The question is which biaxial strain in the (001) plane brings the density of AlGa3P4 (Amm2) to 3.51 g/cm³, within 0.01 g/cm³. Calculations with PBE in VASP answer it. Runs are possible only at -2, -1, 0, +1 and +2 %.

At 0 %, the first result is 3.58 g/cm³.
So far the result is too high. Since stretching a crystal usually lowers its density, the next setting is +2 %. It gave 3.51 g/cm³.
The result lies within the tolerance. No further runs are needed.